## Maximum zone-centre phonon frequency without LO shift of AlCu2BS4 (I-4) as a function of biaxial strain in the (001) plane

The target is a maximum zone-centre phonon frequency without LO shift of 607 cm⁻¹ ± 1 cm⁻¹ for AlCu2BS4 (I-4). The required biaxial strain in the (001) plane is found from PBEsol runs in the unnamed code. The accessible settings are restricted to -0.8, 0, +0.8 and +1.6 %.

The first run, at −0.8 %, gives 625 cm⁻¹. The opening run at an extreme setting came out too high, which leaves settings on one side only. At 0 %, the value is 619 cm⁻¹. The linear estimate is about +1.60 %. Its nearest available setting, +1.6 %, returns 607 cm⁻¹. This is within tolerance of the target, and no further runs are needed.